Search of crystals that contain lead for a specified value of minimum direct gap

Among 12 crystals that contain lead, which one has a minimum direct gap of 0.98 eV, to within 0.08 eV? Candidates are calculated one after the other with PBEsol in GPAW 26.7.0. Values of the mean nearest-neighbour distance from earlier calculations are available for each candidate and are shown in the table below.

| candidate | structure | mean nearest-neighbour distance (Å) |
|---|---|---|
| Ti2SnPb3O9 | Pm | 2.029 |
| CsNaPb2Br6 | P4/mmm | 3.155 |
| PbSe2O5 | P2_1/c | 1.811 |
| TiPbSO2 | P4mm | 2.135 |
| Ba3Pb3P4S16 | C2/m | 2.270 |
| Mg2PbSe3 | P-3m1 | 2.793 |
| TaPb2AsO6 | Amm2 | 1.957 |
| SnPbTeS | R3m | 2.968 |
| Cd2PbS3 | Cc | 2.550 |
| SiPb6O8 | F-43m | 2.004 |
| NbRhPb | half-Heusler | 2.689 |
| SiPbO3 | cubic perovskite | 2.009 |

Among crystals that contain lead, a larger mean nearest-neighbour distance has mostly been found together with a smaller minimum direct gap in earlier results, and the search is directed accordingly. For TaPb2AsO6, the first crystal considered, the calculation gives 1.40 eV. This is too high, so a crystal with a larger mean nearest-neighbour distance is chosen next: Ba3Pb3P4S16, with a mean nearest-neighbour distance of 2.270 Å. It gives 1.70 eV. The outcome for Ba3Pb3P4S16 runs against the rule of thumb, as it moves away from the target. The mean nearest-neighbour distance is therefore not a complete guide, and further candidates are considered. As the result is too high, a candidate with a larger mean nearest-neighbour distance is taken next. For NbRhPb (2.689 Å), the calculation gives 1.02 eV. This crystal is therefore the one sought, and the search ends after three runs.